For IrRu3O8 (Cmmm), the question is which biaxial strain in the (010) plane gives a mean nearest-neighbour distance of 1.960 Å, within 0.002 Å. Calculations with LAK, run in VASP 6.6.1, are used to answer it. Calculations are available only at the following settings: -2, -1, 0, +1 and +2 %.

At +1 %, the starting point, the result is 1.972 Å. The value so far is too high. Since stretching a crystal usually moves its atoms apart, the next setting to try is 0 %, which gives 1.965 Å.

The last two results, joined by a straight line, reach the target at about −0.7 %. Taking the nearest available setting, −1 %, gives 1.957 Å. For this case no setting is good enough. The target of 1.960 Å lies between the results for −1 % and 0 %, neighbours in the list of settings, and both miss it by more than the tolerance. −1 % comes closest, at 1.957 Å, and a straight line through the two results meets the target at about −0.6 %.